At which thickness of a film with (001) faces does the band gap of CO2 (P4_12_12) reach 4.92 eV, within 0.02 eV? I answered this with WC calculations in SIESTA. I have 4.2, 7.1, 9.9 and 12.7 Å to choose from when setting up runs, and nothing in between.

First run: 12.7 Å, result 5.28 eV.

Since the starting setting was already an extreme one and the result was too high, I could only move in one direction. The next run, with 9.9 Å, gives 5.23 eV.

That step went the right way but not far enough, so I went further, to 4.2 Å. It gives 4.91 eV.

That is within the tolerance, so the search ends here.